The aim is to find which of 12 crystals that contain oxygen has a minimum direct gap of 3.513 eV, within 0.200 eV. The minimum direct gap is calculated with PBE in CP2K, one candidate at a time.

The mean nearest-neighbour distance of each candidate is already known from earlier calculations and is listed in the table below.

| candidate | mean nearest-neighbour distance (Å) |
|---|---|
| SiCO4 (I-4) | 1.44 |
| Mg2ZnO3 (P-3m1) | 2.15 |
| LiNiBrO6 (P312) | 1.90 |
| ZrTiO4 (Pnc2) | 1.92 |
| Li2NbBiO6 (Amm2) | 1.95 |
| GeO2 (R32) | 1.76 |
| LaYCO (R3m) | 2.51 |
| HfGa4O8 (C2/m) | 1.92 |
| BaZrSn2O7 (Imma) | 2.15 |
| Zr3HfO8 (I-42m) | 2.06 |
| Mg3Cd2O5 (I-4m2) | 2.08 |
| LiYTeO (P3m1) | 2.19 |

Among crystals that contain oxygen, a larger mean nearest-neighbour distance has mostly gone together with a smaller minimum direct gap in earlier results, and the search uses this as a guide.

1. The first calculation, for Mg3Cd2O5, yields a minimum direct gap of 0.888 eV.
2. As the result falls short of the target, we turn to a crystal with a smaller mean nearest-neighbour distance, namely GeO2 (1.76 Å), which yields 3.044 eV.
3. The value is below the target. The next candidate therefore has a smaller mean nearest-neighbour distance: SiCO4, at 1.44 Å, gives 8.179 eV.

The closest that any computed crystal came was 3.044 eV, for GeO2. The earlier results and the search rule suggest that a crystal meeting the target of 3.513 eV would have a mean nearest-neighbour distance between 1.44 Å and 1.76 Å. As no untried candidate lies between these two values, the search ends at this point with no crystal found.